**Choosing the pressure that gives Ba2AgIO6 (Fm-3m) a wanted minimum direct gap**

The question is at which pressure the minimum direct gap of Ba2AgIO6 (Fm-3m) reaches 1.049 eV, within 0.010 eV. Calculations with HSE06 in VASP answer it. All structures had already been relaxed with PBEsol. This is a different method from the one used for the values. The available settings are limited to 0, 3, 6, 9 and 12 GPa.

The first setting tried is 0 GPa. The calculation gives 1.149 eV. With the starting setting at the edge of what is available and its result above the target, the search can only proceed in one direction. It moves to 6 GPa, where the calculation returns 0.974 eV. By a linear estimate, the target lies at about 3.4 GPa. We take the nearest available setting, 3 GPa. The result is 1.052 eV. This is within the tolerance of the target. The search stops here.